Target: a band gap of 4.8 eV (tolerance 0.1 eV) among 11 crystals that contain nitrogen. I run HSE06@PBE in GPAW on one candidate after another. Before these calculations I had relaxed all crystal structures with PBEsol. The mean atomic mass is already known for every candidate:

<table>
<tr><th>candidate</th><th>mean atomic mass (u)</th></tr>
<tr><td>Y3GaN4 (Pm)</td><td>49.1</td></tr>
<tr><td>Na2TaNO6 (R32)</td><td>33.7</td></tr>
<tr><td>Ga6AsN5 (P31m)</td><td>46.9</td></tr>
<tr><td>GaAl3N4 (P3m1)</td><td>25.8</td></tr>
<tr><td>Hf3Ge3N8 (C2)</td><td>61.8</td></tr>
<tr><td>Al3Ga2BN6 (P31m)</td><td>26.3</td></tr>
<tr><td>Y3AlIn4N8 (C222)</td><td>54.1</td></tr>
<tr><td>Zr2SiN4 (Pm)</td><td>38.1</td></tr>
<tr><td>KN3 (R-3m)</td><td>20.3</td></tr>
<tr><td>ZnSiN2 (Pna2_1)</td><td>30.4</td></tr>
<tr><td>Al2GaN3 (Immm)</td><td>27.6</td></tr>
</table>

In earlier results for crystals that contain nitrogen, mean atomic masses and band gaps mostly move in opposite directions, a higher mean atomic mass with a smaller band gap. That guides which candidate I try.

1. Run 1 is KN3, giving 5.4 eV.
2. Too high. I switch to a higher mean atomic mass, choosing GaAl3N4 at 25.8 u: 4.7 eV.

It matches 4.8 eV within the tolerance, so this is the crystal I wanted.